Among 10 crystals that contain oxygen, the aim is a shear modulus of 58 GPa (tolerance 2 GPa). Candidates are calculated one by one using MACE-MPA-0 in MACE.

Below, each candidate is given with its formation energy from prior calculations.

| candidate | structure | formation energy (eV/atom) |
|---|---|---|
| TaNbO4 | Cmmm | -2.6888 |
| La3TiAl2O9 | Cmmm | -3.4285 |
| K2Y2S3O | Pm | -2.0921 |
| Ca4SnPbO8 | P2/m | -2.4670 |
| HfIn2GeO7 | Cm | -2.2397 |
| ZrGeO3 | Pnma | -2.4180 |
| Mg4TeO7 | F-43m | -2.1634 |
| Ba4ZrHf2TiO12 | P4/mmm | -3.4098 |
| Ba3Hf2TiO9 | P-3m1 | -3.4210 |
| Li2GaInO4 | C2/m | -1.9498 |

Prior data on crystals that contain oxygen link a higher formation energy with a lower shear modulus in most cases. This relation directs the search.

First, K2Y2S3O is calculated, yielding 26 GPa.

The result falls short of the target. We turn to TaNbO4, whose formation energy is lower at -2.6888 eV/atom, and obtain 69 GPa.

From a straight line through the latest two points, the target corresponds to a formation energy of about -2.5362 eV/atom. We calculate Ca4SnPbO8 (-2.4670 eV/atom), the closest match, and obtain 55 GPa.

The search ends without a match. The results so far and the guiding rule place the wanted crystal at a formation energy between -2.6888 eV/atom and -2.4670 eV/atom, yet no untried candidate lies in that interval. The closest result, 55 GPa, belongs to Ca4SnPbO8.